### Which biaxial strain in the (001) plane gives Al8CoNi7 (Pmmm) the required volume per atom

EAM calculations in LAMMPS locate the biaxial strain in the (001) plane that gives Al8CoNi7 (Pmmm) a volume per atom of 11.511 Å³, within 0.008 Å³. The setup permits calculations at -1, -0.5, 0, +0.5 and +1 % and at no other settings.

We start at 0 % and obtain 11.429 Å³. The current result is too low, and stretching a crystal usually gives it more volume. The search therefore tries +1 % next and obtains 11.510 Å³. This is close enough to 11.511 Å³ to meet the tolerance, so no further runs follow.